We look for the thickness of a film with (100) faces that brings the work function of TiSi (Cmmm) to 3.90 eV, to within 0.01 eV, calculating with PBE in GPAW. Before these calculations, the structures were relaxed with a different method, PBEsol. Only the settings 5.4, 9.1, 12.7 and 16.3 Å were available for the calculations.

Our first run is at 12.7 Å, and it comes out at 3.81 eV. This is too low, but a single point does not show the direction, so we make a second run at 5.4 Å. The result is 3.90 eV. That is close enough to the target of 3.90 eV, and the search stops after two runs.